### Screening crystals of space group C2 that contain tellurium for a chosen formation energy

We are looking among 14 crystals of space group C2 that contain tellurium for one with a formation energy of -0.24 eV/atom, give or take 0.03 eV/atom. Each candidate is calculated separately with PBEsol in GPAW 26.7.0.

Listed below is the known mean atomic mass for each of the candidates.

| candidate | mean atomic mass (u) |
|---|---|
| Sn2Pb3Te3SeS | 135.29 |
| Tl2Fe2Ni2TeS3 | 86.16 |
| Ga2Ag2TeSe3 | 89.96 |
| In2Cu2Te3S | 96.45 |
| Li2Ga2TeS3 | 47.14 |
| In2Ag2Te3S | 107.53 |
| CuAg3Hg2Sn2Te8 | 127.91 |
| AlIn3Hg2Te8 | 128.10 |
| AlGa3Ag4Te8 | 105.53 |
| LiZnPTe2Se2 | 73.78 |
| V2MnCuTe7 | 101.23 |
| AlInCdTe2S2 | 81.93 |
| Li2Ga2TeSe3 | 64.73 |
| Li2In2Te3S | 82.30 |

Earlier results for crystals of space group C2 that contain tellurium show that those with a higher mean atomic mass mostly have a higher formation energy. We use this to choose the next candidate.

First up is Li2Ga2TeSe3, which gives -0.80 eV/atom. Too low. We move to a higher mean atomic mass and take CuAg3Hg2Sn2Te8, with 127.91 u, which gives -0.11 eV/atom. From the last two results, a straight line gives a mean atomic mass of about 116.01 u. Closest among the rest is In2Ag2Te3S at 107.53 u, which gives -0.27 eV/atom. The search stops with this crystal, since it is the one we were looking for.